### Which biaxial strain in the (0001) plane gives Na6BiP (R-3m) the wanted mean nearest-neighbour distance

The mean nearest-neighbour distance of Na6BiP (R-3m) is to be brought to 3.023 Å (tolerance 0.001 Å) by varying the biaxial strain in the (0001) plane. Each run uses PBE+D3(BJ) in SIESTA. Available settings for the runs: 0, +1.2, +2.4 and +3.6 %. No other values can be run.

Run 1, at 0 %, gives 3.000 Å. The value is too low. Stretching a crystal usually moves its atoms apart, so the search moves to +1.2 %, which gives 3.009 Å. The last two runs, joined by a straight line, put the target near +3.1 %. At +3.6 %, the nearest setting, the result is 3.023 Å. The target was 3.023 Å, and this result is within tolerance. Done.

Each of the runs above appears in the following table, earliest first.

```
strain (%)	mean nearest-neighbour distance (Å)
0	3.000
1.2	3.009
3.6	3.023
```